The question is which biaxial strain in the (0001) plane brings the minimum direct gap of Ge2PbTe3 (P-3m1) to 0.50 eV, within 0.01 eV. Calculations with WC in FLEUR answer it. Structure relaxation used a different method: PBE. The set of possible settings is limited to -0.5, 0, +0.5 and +1 %.

The search starts at 0 %. The result is 0.54 eV. That is too high. The direction is not yet clear, so a second run follows at -0.5 %. It gives 0.50 eV. This meets the target of 0.50 eV within the tolerance. The search stops after two runs.